The question was which of 14 crystals of space group P4/mmm had a formation energy of -2.61 eV/atom, within 0.10 eV/atom. The formation energy was calculated with r2SCAN in VASP 6.6.1, one candidate at a time. Previous calculations supplied the mean nearest-neighbour distance of all candidates, which are set out in the following table.

```
candidate,mean nearest-neighbour distance (Å)
ZrHfC2,2.3366
Rb2ICl,3.5804
TiAl3,2.7796
Ca2NbSnO6,2.1744
Mn2CoPt,2.5492
LiHgO,2.1576
Mg5CdO6,2.0781
ZrGeN2,2.2861
NaAuCl2,2.7541
HfZnBi,3.0440
La2In8Ir,3.0799
LiBiS2,2.7125
BaCaHf2O6,2.2132
Ta2CuRu,2.7066
```

The selection was guided by earlier results for crystals of space group P4/mmm, in which the formation energy was mostly higher where the mean nearest-neighbour distance was larger.

The first crystal calculated was Mn2CoPt. Its formation energy came out at -0.46 eV/atom.

The result exceeded the target, and a candidate with a smaller mean nearest-neighbour distance was chosen, LiHgO at 2.1576 Å. This gave -0.96 eV/atom.

This was too high, so a crystal with a smaller mean nearest-neighbour distance was taken next: Mg5CdO6, whose mean nearest-neighbour distance was 2.0781 Å. It gave -2.66 eV/atom.

It was thus the crystal that had been looked for, with a result matching the target of -2.61 eV/atom.